Pressure needed for a given mean nearest-neighbour distance in Ga4Bi2SbP (I-42m)

Search over pressure for Ga4Bi2SbP (I-42m). Target mean nearest-neighbour distance: 2.487 Å ± 0.001 Å. Method PBEsol, program VASP. We can compute at 0, 0.5, 1, 1.5 and 2 GPa, and at no setting in between.

Starting at 0 GPa: 2.510 Å. As pressure usually brings the atoms closer together, a value that is too high calls for a step toward 1 GPa. That run gives 2.494 Å. A straight line through the last two runs reaches the target near 1.44 GPa. Nearest available setting 1.5 GPa gives 2.487 Å. The target is met within tolerance after three runs. No further runs.